A value of the pressure is sought for which Fe3Si (Fm-3m) has a Fermi velocity of 2.21 ×10⁵ m/s, within 0.04 ×10⁵ m/s. The Fermi velocity is calculated with PBE using VASP 6.6.1. Runs are limited to the following settings: 0, 5, 10 and 20 GPa.

At 0 GPa, a value of 2.60 ×10⁵ m/s is obtained. At the outermost setting used in the first run, the value came out too high, which leaves only the settings on one side. Of these, 5 GPa is taken next and gives 2.44 ×10⁵ m/s. A linear estimate from the last two results places the target near 12.2 GPa. The closest setting available is 10 GPa, which yields 2.23 ×10⁵ m/s. The target of 2.21 ×10⁵ m/s is thus reached within the tolerance, and the search ends here.